Goal: a volume per atom of 10.646 Å³ for SrGeO3 (cubic perovskite), within 0.030 Å³, by tuning the biaxial strain in the (111) plane. Calculations: r2SCAN in GPAW 26.7.0. The settings open to me are -3.6, -2.4, -1.2 and 0 %, and nothing else.

I started at 0 % and got 11.052 Å³. Result is too high. From physics, stretching a crystal usually gives it more volume. Next I ran -1.2 %, and it gave 10.845 Å³. The linear estimate from the last two runs is about -2.4 %. I used -2.4 %, the closest setting, and got 10.643 Å³. Close enough to 10.646 Å³. Search done.